**Screening crystals that contain arsenic by minimum optical phonon frequency**

This search looks for a crystal among 16 crystals that contain arsenic whose minimum optical phonon frequency comes to 45 cm⁻¹, to within 3 cm⁻¹. Each is calculated in turn with PBEsol in VASP.

Earlier calculations supply volume per atom for all candidates, listed below.

```
candidate,structure,volume per atom (Å³)
AlGaB2As4,P-42m,17.93
Al3InAs3P,Cm,23.41
Ca3Ag3AsP2,P-6,19.64
In5As4P,R3m,27.67
Ga4Sb2AsP,P3m1,24.89
AlIn2AsN2,I-4m2,16.77
Nb2AsP,Pmm2,16.35
In2AgAsSe2,I-4m2,27.67
In3AsP2,P3m1,26.30
Al4SbAsN2,P-42m,16.62
Al2GaAsN2,I-4m2,14.13
Al3B2As3P2,R3m,18.13
Ga2SbAsN2,P3m1,17.11
Ga4SbAsP2,R3m,22.75
Ga4SbAsP2,Pmm2,22.64
Al2BAs3,P3m1,19.82
```

Earlier results on crystals that contain arsenic show a trend: where volume per atom is larger, minimum optical phonon frequency is mostly lower. Candidates are chosen with this in mind.

Starting with AlIn2AsN2, the minimum optical phonon frequency comes out as 60 cm⁻¹. Result too high. Next candidate Ca3Ag3AsP2, volume per atom 19.64 Å³, larger than before. Result 75 cm⁻¹. The result for Ca3Ag3AsP2 moved away from the target, against the rule of thumb. Volume per atom is not all that counts. Result too high. Next candidate Al3InAs3P, volume per atom 23.41 Å³, larger than before. Result 77 cm⁻¹. Against expectation, Al3InAs3P lands further from the target. So volume per atom is not the only factor. Result too high. Next candidate In2AgAsSe2, volume per atom 27.67 Å³, larger than before. Result 31 cm⁻¹. Line through the last two results: volume per atom ≈ 26.37 Å³. Nearest candidate left is In3AsP2 at 26.30 Å³. It gives 43 cm⁻¹. That matches the target of 45 cm⁻¹, so this crystal is the answer. Search closed after five runs.